On the biaxial strain in the (010) plane required for a given in-plane stress of Si2Ge3Pb (C222)

For Si2Ge3Pb (C222), the biaxial strain in the (010) plane is sought at which the in-plane stress comes to 1.455 GPa, within 0.300 GPa. Each run is a calculation with PBE in VASP 6.6.1. The set of settings at which calculations were possible is limited to -3, -1.5, +1.5 and +3 %.

A first run is made at −1.5 %, giving −1.583 GPa. Given that the present result is too low, and given that more stretching needs more tensile stress, the appropriate next setting is +1.5 %. It gives 1.405 GPa. This lies within the tolerance around the target of 1.455 GPa, and the search ends after two runs.